# Finding the pressure that gives CoSi2 (fluorite) a target product of resistivity and mean free path

For CoSi2 (fluorite), the pressure is varied until the product of resistivity and mean free path comes to 9.075 ×10⁻¹⁶ Ω m² within 0.010 ×10⁻¹⁶ Ω m². Runs use VASP 6.6.1 with AM05. Each run must use one of the following settings: 0, 2, 4 and 8 GPa.

At 0 GPa, the first calculation gives 9.188 ×10⁻¹⁶ Ω m². The first run used an end of the available range and gave a value above the target. Only settings on one side remain, so 4 GPa is run next. It gives 9.078 ×10⁻¹⁶ Ω m². The tolerance is met, which completes the search after two runs.